One at a time, 13 indium-doped crystals are examined with PBEsol in VASP to find a crystal whose substitution energy comes to 2.8 eV, within 0.1 eV. Each candidate's distance to the site's neighbours is known from earlier work of this kind and is shown in the following table.

| candidate | crystal structure | defect | mean distance to neighbours (Å) |
|---|---|---|---|
| Cs2SnI6 | Fm-3m | In-doped, cell of 36 atoms | 2.9091 |
| La4Sb3 | I-43d | In-doped, cell of 28 atoms | 3.3462 |
| Si2SnO6 | C2 | In-doped, cell of 36 atoms | 2.0254 |
| Zn3CdTe2Se2 | Pm | In-doped, cell of 32 atoms | 2.8102 |
| ScTaSi2O8 | I-4m2 | In-doped, cell of 36 atoms | 1.9469 |
| HfSiC2 | P3m1 | In-doped, cell of 36 atoms | 2.2369 |
| MgZnO2 | C2 | In-doped, cell of 36 atoms | 2.0997 |
| MgZn5O6 | Cm | In-doped, cell of 36 atoms | 2.0912 |
| AlGaAsP | R3m | In-doped, cell of 28 atoms | 2.5580 |
| Cd2HgTe3 | Pm | In-doped, cell of 24 atoms | 2.8597 |
| HfTiSi2C4 | P3m1 | In-doped, cell of 32 atoms | 2.2048 |
| Sn4TeS7 | R3m | In-doped, cell of 24 atoms | 2.6288 |
| GaAlSb2 | Pm | In-doped, cell of 24 atoms | 2.7769 |

Among indium-doped crystals, previous calculations indicate that a larger distance to the site's neighbours usually goes with a lower substitution energy. This trend informs which candidate to examine next.

The search starts with In-doped GaAlSb2, which gives 0.2 eV.

Too low, then. Moving to a smaller distance to the site's neighbours leads to In-doped HfTiSi2C4 (2.2048 Å), for which the calculation returns 2.8 eV.

This is the crystal the search was meant to find, and it took two runs to reach it.